**Selecting a crystal with a target work function from films that contain cadmium**

This section seeks, among 17 films that contain cadmium, a crystal whose work function equals 4.491 eV to within 0.100 eV, with each candidate calculated in turn using PBEsol as implemented in VASP. As a starting point, the table below collects the mean nearest-neighbour distance of each candidate, as obtained in earlier calculations.

```
candidate         crystal structure                     film  mean nearest-neighbour distance (Å)
La2CdRh2(100)                P4/mbm                    7.6 Å                               2.6868
CdHgPt2Pb2(110)                   –   9 Å, Hg at the surface                               2.7678
Ca3Y2Cd15(111)                    –   13 Å, Y at the surface                               3.1252
CdAuSn2(10-10)                P-3m1                    7.8 Å                               2.7823
Li5Cd2Pd7(11-20)                  –  10 Å, Cd at the surface                               2.5868
Na2CdFeAs2(001)               P-4m2                   14.4 Å                               2.7731
CaLaCd2(110)                Heusler                    8.1 Å                               3.2412
ZnCdPt2(110)                 P4/mmm                    4.1 Å                               2.6896
Mg3ZnCdO5(100)                    –   9 Å, Cd at the surface                               2.0494
ZnCdNiSn(11-20)                P3m1                    6.3 Å                               2.4903
CdAg(11-20)                 WC type                    9.0 Å                               2.8282
Cd2Ge3Te5(11-20)                  –  10 Å, Cd at the surface                               2.8039
Hf4CdPt(100)                   C2/m                   16.9 Å                               2.8679
Mg10CdPb(10-10)               P-62m                   14.3 Å                               3.0753
CdSe(110)                 rock salt                   16.0 Å                               2.7301
ZrCdAu(110)                       –  10 Å, Cd at the surface                               2.8193
Y3Zn2CdPt3(110)                   –   8 Å, Zn at the surface                               2.8140
```

Earlier results for films that contain cadmium show that those with a larger mean nearest-neighbour distance mostly have a smaller work function, and this trend guides the choice of candidates.

Starting with Li5Cd2Pd7(11-20), the calculation gives a work function of 4.345 eV. Because the value is below the target, ZnCdNiSn(11-20) is tried next, since its mean nearest-neighbour distance of 2.4903 Å is smaller. It returns 4.450 eV. This crystal thus meets the target of 4.491 eV, which concludes the search.